We ask at which biaxial strain in the (010) plane the volume per atom of ZrTiSnPb3O9 (Cm) reaches 13.39 Å³, within 0.01 Å³. We answer this with PBEsol calculations in VASP. Calculations are available only at -1.5, -1, -0.5 and 0 %.

At 0 %, the first calculation yields 13.56 Å³.

The current result is too high. It is known that stretching a crystal usually gives it more volume. This points to -0.5 %, which yields 13.48 Å³.

We draw a straight line through the last two results. It reaches the target at about -1.06 %. At -1 %, the nearest option, we obtain 13.39 Å³.

The search is complete after three runs, as this result lies within the tolerance.

The runs described above are collected below in the order performed.

\begin{tabular}{lr}
\hline
strain (\%) & volume per atom (Å³) \\
\hline
0 & 13.56 \\
-0.5 & 13.48 \\
-1 & 13.39 \\
\hline
\end{tabular}